### How I found the share of Se replaced by Te for a chosen lattice parameter c in WMoSe3S (Pmn2_1)

I wanted to find the share of Se replaced by Te at which WMoSe3S (Pmn2_1) has a lattice parameter c of 5.8651 Å, give or take 0.0100 Å, and used PBE+D3(BJ) in GPAW to get there. I can only run the calculations at 0, 33.3, 66.7, 83.3 and 100 %, so the answer has to come from one of those settings.

At 83.3 % the first calculation gives 5.8069 Å.

That is too low, and one run doesn't tell me which way to go, so I made a second run at 33.3 %. It gives 5.6847 Å.

That moves the value the wrong way, so I went to 100 % instead. The result is 5.8620 Å.

That meets the target within the tolerance, after three runs.